Among 12 gadolinium-doped crystals, which has a change in volume per atom of -1.40 %, within 0.10 %? To find out, we calculated the change in volume per atom of one candidate at a time with PBEsol in VASP. Below, the candidates are listed together with their distance to the site's neighbours from earlier calculations.

```
candidate,crystal structure,defect,mean distance to neighbours (Å)
InCuSe2,I-42d,"Gd-doped, cell of 32 atoms",2.74
HfN,rock salt,"Gd-doped, cell of 32 atoms",2.33
InSb,zinc blende,"Gd-doped, cell of 32 atoms",2.98
Ga2O3,R-3c,"Gd-doped, cell of 40 atoms",2.25
BaTiO3,R3m,"Gd-doped, cell of 35 atoms",2.22
HfO2,P4_2/nmc,"Gd-doped, cell of 24 atoms",2.29
SrTiO3,I4/mcm,"Gd-doped, cell of 40 atoms",2.68
LaCo2Ge2,I4/mmm,"Gd-doped, cell of 25 atoms",3.18
Ag,fcc,"Gd-doped, cell of 27 atoms",2.94
ScIr2,cubic Laves,"Gd-doped, cell of 24 atoms",3.12
Bi2SeO2,I4/mmm,"Gd-doped, cell of 25 atoms",2.30
YOs2,P6_3/mmc,"Gd-doped, cell of 36 atoms",3.14
```

For gadolinium-doped crystals, earlier results indicate that the change in volume per atom is mostly smaller where the distance to the site's neighbours is larger. The choice of candidates follows this trend.

Starting with Gd-doped HfN, we obtain a change in volume per atom of 1.53 %.

The value lies above the target. A crystal with a larger distance to the site's neighbours is therefore next: Gd-doped InSb, whose distance to the site's neighbours is 2.98 Å. It gives 1.42 %.

This is too high, so the next candidate should have a larger distance to the site's neighbours. We chose Gd-doped LaCo2Ge2, with a distance to the site's neighbours of 3.18 Å, which gives -1.40 %.

This crystal therefore meets the requirement, and no further candidates need to be calculated.